Searching crystals of space group R-3m that contain selenium for a wanted density

Sought is a crystal among 10 crystals of space group R-3m that contain selenium whose density lies within 0.10 g/cm³ of 4.55 g/cm³. Calculations use PBEsol in VASP, one candidate after another.

Known in advance is the mean atomic mass of every candidate:

```
candidate    mean atomic mass (u)
MgSnSe2                      75.2
La4Se3                      113.2
CdPb3Te2Se2                 143.4
SnPb4Se3S2                  124.9
Bi2P2Se3                    102.4
Ge5Se4S                      71.1
GaHgSe2                     107.1
AgAu3Se2                    142.8
NaYSe2                       67.5
ZnHgSe2                     106.0
```

Earlier results for crystals of space group R-3m that contain selenium show that those with a higher mean atomic mass mostly have a higher density. This guides the choice of the next candidate. The first candidate is SnPb4Se3S2, with a density of 7.71 g/cm³. Too high. Next is Ge5Se4S, chosen for its lower mean atomic mass of 71.1 u, and it gives 5.62 g/cm³. Since the value is too high, the search moves to a lower mean atomic mass. The choice is NaYSe2 (67.5 u), which gives 4.49 g/cm³. Since this result meets the target within the tolerance, this crystal is the answer.